Which of 14 crystals of space group Pm-3m has a Debye temperature of 165.1 K, within 20.0 K, is determined by calculating the Debye temperature for one candidate at a time with LDA in GPAW.

The table below lists the known mean atomic mass of each candidate.

| candidate | mean atomic mass (u) |
|---|---|
| HfNb3C4 | 63.2 |
| Ca3PCl3 | 36.8 |
| LaB6 | 29.1 |
| TiIn3N4 | 56.0 |
| CsLi3Br4 | 59.2 |
| Mg3PbSe4 | 74.5 |
| Sc4SbAs3 | 65.8 |
| Ti3InN4 | 39.3 |
| Ca3AsN | 41.8 |
| Ca3ZnO4 | 31.2 |
| Ta3InC | 133.9 |
| Y4PS3 | 60.3 |
| Sc4Sb3As | 77.5 |
| Mg3CdO4 | 31.2 |

The choice is guided by earlier results for crystals of space group Pm-3m, in which a higher mean atomic mass mostly came with a lower Debye temperature. The first candidate is TiIn3N4, with a calculated Debye temperature of 499.4 K. A higher mean atomic mass is sought because the last value is too high. The candidate Sc4Sb3As (77.5 u) is taken and gives 323.9 K. With the result too high, Ta3InC is calculated next, as its mean atomic mass of 133.9 u is higher. The value obtained is 164.2 K. The target of 165.1 K is met, so this is the crystal that was looked for.